### The volume per atom of NbPbNO2 (P4/mmm) as a function of pressure

The question taken up next concerns NbPbNO2 (P4/mmm): which pressure gives it a volume per atom of 13.29 Å³, to within 0.07 Å³? It is settled by calculations with MACE-MPA-0 in MACE 0.3.16. Calculations are available at 0, 3, 6 and 12 GPa and at no other settings.

Starting at 0 GPa gives a value of 13.94 Å³.

The value so far is too high. Since pressure lowers the volume per atom, the next setting is 6 GPa, which gives 13.51 Å³.

Still short of the target after a step in the correct direction, the search continues at 12 GPa, which gives 13.15 Å³.

No available setting meets the target of 13.29 Å³ within the tolerance. It lies between the results for 6 GPa and 12 GPa, which are neighbours, and the nearer one is 12 GPa, giving 13.15 Å³. Joining the two results by a straight line gives about 9.7 GPa.